Which biaxial strain in the (010) plane brings the density of Ag3PO4 (C2/c) to 5.941 g/cm³ within 0.007 g/cm³? Runs with PET-OMat-S in UPET answer this. The search is limited to -2, -1, 0, +1 and +2 %. Runs at other settings are not possible.

The first run, at 0 %, gives 6.006 g/cm³. The current value is too high, and stretching a crystal usually lowers its density. We therefore try +2 % and get 5.925 g/cm³. The target lies between the results at 0 % and +2 %. So we try +1 %, between them. It gives 5.962 g/cm³. Between +1 % and +2 % there is no further setting to try. Their results enclose the target of 5.941 g/cm³, yet neither meets the tolerance. The best is +2 %, at 5.925 g/cm³. A linear estimate puts the target at about +1.6 %.